The task is to find the pressure at which AlAgO2 (R3m) has a mean nearest-neighbour distance of 1.9825 Å, give or take 0.0010 Å. We use PBE in Quantum ESPRESSO and try one setting after another. Only 0, 1.5, 3 and 4.5 GPa are available as settings for the runs, and any answer must be chosen from among them.

The first run is made at 0 GPa and gives a value of 1.9964 Å.
Because the current value is too high, we need to push it the other way. Here a basic physical fact helps: pressure usually brings the atoms closer together. Following it, we choose 3 GPa and obtain 1.9853 Å.
The last step went in the right direction but not far enough, so we continue further to 4.5 GPa. This gives 1.9802 Å.
The target 1.9825 Å lies between the results for 3 GPa and 4.5 GPa, which are neighbouring settings, yet neither result falls within the tolerance. The closer of the two is 4.5 GPa, with 1.9802 Å. A straight line between the two results would reach the target at about 3.8 GPa.